# Tuning the mean nearest-neighbour distance of AlN (P6_3/mmc) by thickness of a film with (10-10) faces

At which thickness of a film with (10-10) faces does the mean nearest-neighbour distance of AlN (P6_3/mmc) reach 1.891 Å, within 0.001 Å? We answered this with calculations using PBE in Quantum ESPRESSO. Calculations are available only at 5.7, 8.6, 11.5 and 14.3 Å, so the answer is limited to these settings.

At 5.7 Å, the starting point, the result is 1.878 Å.

With the first run at an extreme setting giving too low a value, there was only one way to go, and 8.6 Å was run next, giving 1.891 Å. With this the target of 1.891 Å is met within the tolerance, and the search is complete.